At which pressure does Al6Cu2Ru (I4/mmm) have a density of 4.630 g/cm³? Tolerance 0.009 g/cm³. Runs use r2SCAN in VASP 6.6.1. We can compute at 0, 1.5, 3 and 4.5 GPa and at no other settings.

Initial setting 1.5 GPa. Got 4.524 g/cm³. Value too low at this point. Pressure raises the density, so we try 4.5 GPa next. The run gives 4.636 g/cm³. That is within the tolerance. We stop here.